**Finding the strain along [0001] under uniaxial stress that gives LiTaO3 (R-3c) a target density**

We determine the strain along [0001] under uniaxial stress at which the density of LiTaO3 (R-3c) reaches 7.114 g/cm³ within 0.004 g/cm³, using CHGNet 0.3.0 calculations in the chgnet package. Within this study, simulations are restricted to -2, -1, 0, +1 and +2 %.

Initially, at -1 %, the value is 7.136 g/cm³.

The value so far is too high. Since stretching a crystal usually lowers its density, the next run uses 0 % and gives 7.115 g/cm³. The result agrees with the target of 7.114 g/cm³ within the tolerance, and the search is complete.